### Picking one of the crystals of four elements by its density

The task was to find a crystal with a density of 7.971 g/cm³, within 0.300 g/cm³, among 10 crystals of four elements. Calculations used PBEsol in VASP 6.6.1, one crystal after another.

The mean atomic mass was already known for every candidate. It is listed below.

```
candidate   structure  mean atomic mass (u)
Ta2NbWO8          P-1                    64
Na4SiGeO6          Cm                    24
Hf2NiPtSi2     P2_1/m                   111
ScInAs4N6        P3m1                    45
HfZnAl2N4          Pm                    44
Ga2In3BN6        Amm2                    48
Ti2Fe4GeC        R-3m                    50
SrTaZn4Sb4       P2/m                   102
NiPd2IrGe2      P-4m2                   102
Ti3VSi2Ge2         Pm                    49
```

For crystals of four elements, earlier data linked mean atomic mass and density. A higher mean atomic mass mostly came with a higher density. That guided which candidate we tried. The first candidate was Na4SiGeO6. Its density came out as 2.977 g/cm³. This was too low. We picked Ta2NbWO8, with a higher mean atomic mass of 64 u. The result was 9.215 g/cm³. A straight line through the last two results put the target at a mean atomic mass of about 56 u. Of the crystals left, Ti2Fe4GeC came nearest, with 50 u. It gave 7.911 g/cm³. That was within the tolerance, so this crystal was the one sought. No more crystals were tried.